## Solution: choosing the share of Ga replaced by La that gives GaAgO2 (R-3m) its wanted mean nearest-neighbour distance

Using HSE06 in the unnamed plane-wave code, runs at several settings of share of Ga replaced by La are made until the mean nearest-neighbour distance of GaAgO2 (R-3m) lies within 0.01 Å of 2.02 Å. At settings other than 0, 33.3, 66.7 and 100 %, no runs are possible.

The first run, at 66.7 %, gives 2.11 Å.

Too high so far. A second run at 100 %, needed to see the direction, gives 2.14 Å.

Turning around after the wrong step, the run at 33.3 % gives 2.07 Å.

The last step went the right way but not far enough, so the next run is at 0 %, further on. It gives 2.02 Å.

The run at 0 % gives 2.02 Å and so meets the target. The search needed four runs.